We searched 10 crystals that contain gadolinium for one with a formation energy of -2.98 eV/atom, within 0.10 eV/atom. Each candidate was calculated in turn with MACE-MPA-0 in MACE. Earlier calculations provide the mean nearest-neighbour distance for all candidates. The table lists them.

| candidate | structure | mean nearest-neighbour distance (Å) |
|---|---|---|
| GdScO3 | P3m1 | 2.178 |
| GdGaO3 | R3c | 2.033 |
| SmGd | NiAs type | 3.580 |
| Gd4BiSbO4 | P4/mmm | 2.520 |
| LaGdRu6Sn4 | P6/mmm | 2.781 |
| Gd3YCu2O8 | Amm2 | 2.133 |
| KGdTe2 | R-3m | 3.247 |
| Gd2AlGaO6 | C2/m | 2.020 |
| GdZnTl | P6_3/mmc | 2.931 |
| GdInCuO4 | I4mm | 2.113 |

Earlier results for crystals that contain gadolinium show that those with a larger mean nearest-neighbour distance mostly have a higher formation energy. We used this to guide the choice.

We began with LaGdRu6Sn4, which gives -0.15 eV/atom. The value is too high. The next candidate, Gd2AlGaO6, has a smaller mean nearest-neighbour distance of 2.020 Å and gives -2.95 eV/atom. This crystal meets the target of -2.98 eV/atom, and the search ends.